For GaIn3As4 (R3m), we look for the biaxial strain in the (0001) plane that gives a density of 5.729 g/cm³ within 0.009 g/cm³, using LDA calculations in VASP 6.6.1. Runs are possible only at -0.8, 0, +0.8 and +1.6 %, and the search therefore stays within this set.

Starting at 0 %, we find 5.667 g/cm³. The current value is too low. Since stretching a crystal usually lowers its density, the search moves to -0.8 %, which gives 5.730 g/cm³.

This is close enough to the target of 5.729 g/cm³, and the protocol ends after two runs. Exactly 5.729 g/cm³ would follow at about -0.787 %, by interpolation between the runs.